The question addressed was which of 8 crystals of four elements would have a band gap of 5.1 eV with a tolerance of 0.1 eV. Calculations with HSE06@PBE in GPAW were performed on one candidate at a time. Structural relaxation had been carried out separately, with PBEsol, prior to these calculations. The following table gives the mean atomic mass of each candidate, which was known before the search began.

| candidate | structure | mean atomic mass (u) |
|---|---|---|
| Cs2LiBiBr6 | Fm-3m | 96 |
| BaSrZr2O6 | P4/mmm | 50 |
| BaZrSeO2 | P4/mmm | 68 |
| ZrHfSn2O6 | P4/mmm | 60 |
| Al2Ga3Sb4As | Cm | 83 |
| BaZr2PbO6 | Amm2 | 62 |
| BaCdPF | P4/nmm | 75 |
| K2LaLuTe4 | C2/m | 113 |

For crystals of four elements, previous results indicated that the mean atomic mass and the band gap mostly moved in opposite directions, those with a higher mean atomic mass having a smaller band gap. This informed the selection.

The first calculation, for ZrHfSn2O6, yielded 2.7 eV. The value lay below the target, so the search moved to a lower mean atomic mass. For BaSrZr2O6, with 50 u, the calculation gave 5.1 eV. The crystal was therefore the one sought, and the search concluded.